Which pressure gives WMoN (R3m) the lattice parameter a we want?

I want the lattice parameter a of WMoN (R3m) to come to 2.889 Å, within 0.001 Å, and I search for the pressure that achieves this with SevenNet-l3i5 calculations in SevenNet. I can only run the calculations at 0, 1.5, 3, 4.5 and 6 GPa, so the answer must be picked from these settings.

I start at 0 GPa and get 2.897 Å. With the value too high, I look at what we know: pressure usually shortens the lattice parameters. This points me to 3 GPa, and that run gives 2.889 Å. This meets the target of 2.889 Å within the tolerance, and the search stops.